Finding the pressure that gives Ta2VSbO10 (Pm) a chosen mean nearest-neighbour distance

For Ta2VSbO10 (Pm), we search for the pressure that brings the mean nearest-neighbour distance to 1.902 Å, allowing a deviation of 0.002 Å. All runs use SevenNet-0+D3(BJ) in SevenNet. Only the following settings are available for runs: 0, 5, 10 and 20 GPa.

A first calculation at 0 GPa yields 1.909 Å. The value so far is too high. Since pressure usually brings the atoms closer together, the next setting should be 5 GPa. The run at 5 GPa gives 1.903 Å. That is within the tolerance, and the search is complete.